Target: a band gap of 1.499 eV for CdSe (wurtzite), within 0.006 eV. Parameter: shear strain between [11-20] and [0001]. Method: HSE06 in the unnamed code. Runs are limited to 0, +2.25, +4.5 and +6.75 %.

A first calculation at 0 % yields 1.530 eV.

Starting from an end setting gave a result that is too high. The search therefore proceeds in the one direction left open, to +2.25 %, where the result is 1.503 eV.

The result is within the tolerance, so no further runs are needed. Total: two runs.